Which shear strain between [100] and [001] gives Fe2CoRh (P4/mmm) the wanted mean nearest-neighbour distance

For Fe2CoRh (P4/mmm), we vary the shear strain between [100] and [001] and calculate the mean nearest-neighbour distance with PET-OMat-S in UPET 0.3.1 until it meets 2.4876 Å, within 0.0010 Å. For this question, the workflow performs runs at 0, +1.12, +2.25 and +3.38 % and at no intermediate setting.

A first run at 0 % returns 2.5076 Å.

An extreme setting gives the first value, and that value is too high. The search therefore continues on the one remaining side with +2.25 %, which returns 2.4882 Å. The result matches the target of 2.4876 Å within the tolerance, and the search stops after two runs.